# Search for a target bulk modulus among crystals that contain carbon

Using optB88-vdW in CP2K 2026.2, the bulk modulus is calculated for candidates from a set of 10 crystals that contain carbon, one after another, until one reaches 310.2 GPa within 5.0 GPa. Earlier calculations give the formation energy of each candidate, as listed in the following table.

| candidate | formation energy (eV/atom) |
|---|---|
| HfTiC2 (P4/mmm) | −1.0354 |
| TiTaC2 (P4/mmm) | −0.9679 |
| Ti3AuC (Pm-3m) | −0.7157 |
| TaNbC2 (P4/mmm) | −0.7142 |
| HfWCN (P4/mmm) | −0.7762 |
| Hf2CN4 (P-3m1) | −1.4254 |
| ZrHfCN (P3m1) | −1.4675 |
| TaVC2 (P4/mmm) | −0.6425 |
| HfTaC2 (P4/mmm) | −1.0063 |
| TaC (rock salt) | −0.7918 |

The choice is guided by earlier results for crystals that contain carbon, in which a higher formation energy was mostly accompanied by a higher bulk modulus. Starting with HfWCN, the search obtains a bulk modulus of 299.8 GPa. The value falls short of the target. The next choice is Ti3AuC, which has a higher formation energy of −0.7157 eV/atom, and the calculation gives 175.0 GPa. The value for Ti3AuC runs against the expected trend and lies further from the target. Other factors besides the formation energy play a part, and the search continues. Because the last result is too low, the search moves to a crystal with a higher formation energy, namely TaVC2 (−0.6425 eV/atom). The result is 307.8 GPa. This is close enough to the target of 310.2 GPa, and the search among the crystals ends here.